Among 10 crystals that contain oxygen, I look for a minimum direct gap of 2.04 eV within 0.10 eV. Each candidate is calculated in turn with B3PW91 in VASP 6.6.1. Before these calculations, I relaxed the crystal structures with a different method, r2SCAN.

For guidance, the table below gives the known mean atomic mass of each candidate.

```
candidate  structure  mean atomic mass (u)
LiAlO2      I4_1/amd                 16.48
ZnAlNO        Pmc2_1                 30.59
BaTiO3          Amm2                 46.64
CuAgBi2O4      P-6m2                 81.67
BiSbSeO2        Cmmm                 88.34
LiGaO2      I4_1/amd                 27.17
Al2CuAgO4      P-6m2                 36.17
Y2CuAgO4       P-6m2                 51.65
La4TeSO4        Cmmm                 77.93
Ti2SiGeO8      I-4m2                 27.04
```

Since earlier results for crystals that contain oxygen mostly pair a higher mean atomic mass with a smaller minimum direct gap, I use the mean atomic mass to pick which candidate to try. LiGaO2 is calculated first and gives 5.79 eV. Too high. A crystal with a higher mean atomic mass comes next, namely CuAgBi2O4 at 81.67 u, which gives 3.01 eV. With the result above the target, I move to BiSbSeO2, whose mean atomic mass of 88.34 u is higher. The calculation gives 2.08 eV. This crystal matches the target of 2.04 eV within the tolerance, so it is the one I was looking for. The search took three runs.